There are 10 crystals of three elements to choose from. We want one with a density of 3.9 g/cm³, give or take 0.1 g/cm³. We calculate one candidate at a time with SevenNet-0 in SevenNet. The following table lists the mean atomic mass of the candidates, which is already known.

```
candidate,mean atomic mass (u)
MgTiB4 (Pmmm),19.24
SrPbO3 (cubic perovskite),68.56
Si7Ge3Sn2 (P3m1),54.33
In2PN (P3m1),68.66
InCuF4 (R-3m),42.39
Ca3PF3 (Pm-3m),29.74
Ti2AlCu (P3m1),46.57
ZrHf2O6 (Immm),60.47
MnFeF4 (Cmmm),31.13
NbBO4 (I4_1/amd),27.95
```

The choice was guided by earlier results for crystals of three elements. In that group, those with a higher mean atomic mass mostly have a higher density. We start with Ti2AlCu. The result is 4.9 g/cm³. Since the result is too high, we look for a lower mean atomic mass. MnFeF4 has 31.13 u. Its result is 3.9 g/cm³. It meets the target within the tolerance. The search needed two runs to find this crystal.